We seek the pressure for which the calculated mean nearest-neighbour distance of LaAlO3 (Imma) equals 2.017 Å within 0.001 Å. All runs use SevenNet-0 in SevenNet. Runs can be carried out at 0, 2, 4 and 8 GPa, and at no other setting.

Starting at 0 GPa, the calculation gives 2.030 Å. The value so far is too high. Since pressure usually brings the atoms closer together, the next setting is 2 GPa, which gives 2.023 Å. The last two results, joined by a straight line, meet the target at about 3.7 GPa. At 4 GPa, the available setting closest to this, the result is 2.017 Å. The result lies within the tolerance of the target value, and the search stops after three runs.